**Density across a set of crystals that contain mercury**

We search 9 crystals that contain mercury for a density of 6.8 g/cm³, within 0.1 g/cm³, calculating one candidate at a time with LDA in CP2K. For all candidates, the mean atomic mass is known in advance:

```
candidate   structure  mean atomic mass (u)
Ag3Hg      Cu3Au type                131.05
Cd4HgTe4S        Imm2                119.27
Mg2HgSeS2        P3m1                 65.38
Al2HgTe4          I-4                109.28
Zn3HgSeS3        P3m1                 71.49
Al2HgTe4        P-42m                109.28
Hg4TeSe3         P3m1                145.86
Hg4TeS3         I-42m                128.27
Cd3HgSe4        P-43m                106.71
```

The choice is guided by earlier results for crystals that contain mercury, in which a higher mean atomic mass mostly coincides with a higher density.

A first calculation for Hg4TeS3 gives 8.0 g/cm³. This lies above the target. With its lower mean atomic mass of 109.28 u, Al2HgTe4 (I-4) is calculated next and gives 5.9 g/cm³. A linear estimate from the last two results places the target near a mean atomic mass of 117.42 u. The closest remaining candidate is Cd4HgTe4S, at 119.27 u, with 6.3 g/cm³. For the target of 6.8 g/cm³, the computed values and the search rule place the required mean atomic mass between 119.27 u and 128.27 u. No remaining candidate has mean atomic mass in this range, so the search was stopped after three runs. The nearest value obtained was 6.3 g/cm³, for Cd4HgTe4S.